This search looks for the biaxial strain in the (001) plane at which the mean nearest-neighbour distance of MgSiO3 (C2/c) equals 1.7040 Å, to within 0.0009 Å. All runs are done with PBE in Quantum ESPRESSO. Runs can only be done at -3, -1.5, 0, +1.5 and +3 %.

The first run, at 0 %, gives 1.7085 Å. So far the result is too high. It is known that stretching a crystal usually moves its atoms apart. This points to -3 % as the next setting, which gives 1.6968 Å. Drawing a straight line through the last two results puts the target near -1.2 %. The next run is at -1.5 %, the nearest setting available, and gives 1.7034 Å. This is within the tolerance. The search is complete.

For reference, the runs described so far are listed below in their original order.

| strain (%) | mean nearest-neighbour distance (Å) |
|---|---|
| 0 | 1.7085 |
| -3 | 1.6968 |
| -1.5 | 1.7034 |